To find the biaxial strain in the (001) plane that brings the strain normal to the plane of KSc3VP4 (P-43m) to 2.8 % within 0.3 %, a series of LDA calculations was run in GPAW 26.7.0. Calculations are, however, available only at -2.4, -1.2, +1.2 and +2.4 %, so the answer must be drawn from these settings alone.

The calculation at -1.2 % returns 1.5 %. It is known that a crystal that is stretched in a plane usually gets thinner across it. As the result obtained so far is too low, the search moves accordingly to -2.4 %, where the value is 2.9 %. The result lies within the tolerance, so no further runs are needed.